Which of 8 crystals of space group Pmn2_1 has a product of resistivity and mean free path of 11.0 ×10⁻¹⁶ Ω m², within 0.2 ×10⁻¹⁶ Ω m²? We answer this one candidate at a time. Each calculation uses PBEsol in VASP.

The table gives the volume per atom for each candidate. These values come from earlier calculations.

```
candidate  volume per atom (Å³)
TiSiN                      12.0
AuSnSb                     25.2
ZrTiN                      13.9
PtSnSb                     23.1
CuSnSb                     22.2
HfTiN                      13.6
NiSnSb                     20.3
TiWN                       11.8
```

The choice rests on earlier results for crystals of space group Pmn2_1. There, a larger volume per atom mostly comes with a larger product of resistivity and mean free path.

The search begins with HfTiN. It gives 14.2 ×10⁻¹⁶ Ω m². This is too high. So a crystal with a smaller volume per atom comes next. That is TiWN, with a volume per atom of 11.8 Å³. It gives 10.9 ×10⁻¹⁶ Ω m². This crystal fits. The search is complete after two runs.